At which biaxial strain in its plane does the minimum direct gap of W2MoSe2S4 (single layer) come to 1.54 eV, within 0.03 eV? Calculations with r2SCAN, run in VASP 6.6.1, are used to answer this. Prior to these calculations, all structures had been relaxed with PBEsol. Calculations are possible at -3, -1.5, 0, +1.5 and +3 % and at no other setting.

At 0 %, the first result is 1.90 eV.

The value is too high, and the direction to go is not yet clear. A second run at +3 % gives 1.56 eV.

With this, the target of 1.54 eV is matched within the tolerance. The search ends here.